This search looks for the thickness of a film with (11-20) faces at which the ionisation energy of Zn4SeS3 (P3m1) hits 6.968 eV to within 0.020 eV, using HSE06@PBE as implemented in GPAW. The crystal structures were relaxed beforehand with LDA, not with the method used for these values. Calculations can be done at 3.8, 5.7, 7.6 and 9.5 Å, and at no other setting.

At 5.7 Å the result is 6.835 eV.

That is too low, and a single run does not tell us which way to go, so we make a second run at 7.6 Å. It gives 6.759 eV.

We moved in the wrong direction. The next run is at 3.8 Å, on the other side, and gives 6.977 eV.

That is close enough to 6.968 eV to count, so the search ends after three runs.